At what biaxial strain in the (100) plane does K4CuAgP2 (C2/m) reach a mean nearest-neighbour distance of 2.8134 Å, to within 0.0010 Å? Calculations with PBEsol in GPAW 26.7.0 answer this. We can run calculations at 0, +0.5, +1 and +1.5 % and at no other settings.

Starting at 0 %, the result is 2.7944 Å. As stretching a crystal usually moves its atoms apart, and the result so far is too low, +0.5 % is tried next. It yields 2.8017 Å. The linear estimate based on the last two results is about +1.30 %, so the next run is at +1.5 %, the nearest available setting. It gives 2.8164 Å. Between +0.5 % and +1.5 % the result crosses the target, so we run at +1 %, which sits between the two. This yields 2.8090 Å. No setting meets the tolerance. The target of 2.8134 Å lies between the results for +1 % and +1.5 %, which are neighbours among the available settings, but neither is close enough. The nearer of the two is +1.5 %, at 2.8164 Å. A straight line between the two results reaches the target at about +1.30 %.